### Screening of crystals that contain silicon for a target minimum direct gap

The task is to find, among 9 crystals that contain silicon, one with a minimum direct gap of 1.39 eV within 0.10 eV. Candidates are calculated one by one with r2SCAN in VASP. The table gives the formation energy of the candidates, known from earlier calculations.

| candidate | structure | formation energy (eV/atom) |
|---|---|---|
| HfTiSi2O8 | P3 | -3.21 |
| SnSiO4 | Cc | -2.23 |
| Sr3SiO | Imma | -1.50 |
| Si2SnCO8 | Imm2 | -1.89 |
| TiSi3O8 | Pmmm | -2.95 |
| SiGeAs2O | P2_1 | -0.60 |
| Si4GeSn | Imm2 | 0.07 |
| SnSiO4 | Pnc2 | -2.27 |
| Si11Sn | Cm | 0.15 |

For crystals that contain silicon, earlier results link a higher formation energy to a smaller minimum direct gap in most cases. The choice of the next candidate follows this trend. The search starts with Si11Sn, which gives 0.28 eV. The value is too low. With a lower formation energy of -0.60 eV/atom, SiGeAs2O is next and gives 1.42 eV. This crystal meets the target of 1.39 eV within the tolerance and is the one that was looked for.